Screening crystals of space group Pm-3m by longitudinal speed of sound

Which of 11 crystals of space group Pm-3m has a longitudinal speed of sound of 4.35 km/s, within 0.20 km/s? To find out, I calculated the longitudinal speed of sound of the candidates one at a time with LDA in CP2K.

From earlier calculations, the mean nearest-neighbour distance of every candidate is already known. The values are as follows.

| candidate | mean nearest-neighbour distance (Å) |
|---|---|
| Al4AsP3 | 2.529 |
| Sc3BBi | 2.476 |
| Cd3PbS4 | 2.746 |
| Cr3GaN | 2.029 |
| Sc3SnB | 2.464 |
| Ca3AsCl3 | 2.814 |
| Ca3PCl3 | 2.785 |
| Sc4CN3 | 2.236 |
| Ti4C3N | 2.117 |
| Cr3InN | 2.080 |
| Ca3SbCl3 | 2.906 |

The search was guided by a trend seen in earlier results for crystals of space group Pm-3m, namely that a larger mean nearest-neighbour distance mostly comes with a lower longitudinal speed of sound. Starting with Sc3BBi, I obtained a longitudinal speed of sound of 5.46 km/s. The result being too high, the next candidate was Cd3PbS4, which has a larger mean nearest-neighbour distance (2.746 Å). It gave 4.36 km/s. That result identifies the crystal I was looking for, and no further candidates were examined.